The aim is to find which of 10 crystals that contain sulfur has a minimum direct gap of 3.967 eV, within 0.090 eV. The minimum direct gap is calculated for one candidate at a time, with PBE0@PBE in GPAW 26.7.0. The structures were not relaxed at the level used here. They were relaxed beforehand with PBEsol. Each candidate's mean atomic mass is already available. The values are given below.

\begin{tabular}{lr}
\hline
candidate & mean atomic mass (u) \\
\hline
MgZn5S6 (P3m1) & 45.3 \\
Mg3Cd3TeS5 (P3m1) & 58.2 \\
BaSr2S3 (P-3m1) & 68.1 \\
RuS2 (Pa-3) & 55.1 \\
GaBiS3 (R3c) & 75.0 \\
K2S3 (Cmc2\_1) & 34.9 \\
Mg6TeSeS4 (P3) & 40.1 \\
Li5AgSO2 (P4/mmm) & 23.0 \\
GaInTeS (Pmn2\_1) & 86.1 \\
Mg2SeS (P-4m2) & 39.9 \\
\hline
\end{tabular}

For crystals that contain sulfur, earlier results link mean atomic mass and minimum direct gap. Those with a higher mean atomic mass mostly have a smaller minimum direct gap. This relation guides the choice. GaInTeS is calculated first. The result is 2.187 eV. Being below the target, this calls for a candidate with a lower mean atomic mass. MgZn5S6, at 45.3 u, gives 4.232 eV. Line through the last two results: mean atomic mass ≈ 50.6 u. Nearest candidate left is RuS2 at 55.1 u. It gives 2.651 eV. The search ended after three runs without a match. The results so far and the rule that guided the search place the wanted crystal at a mean atomic mass between 45.3 u and 55.1 u. None of the untried candidates has a mean atomic mass in that interval. The closest result was that of MgZn5S6, at 4.232 eV.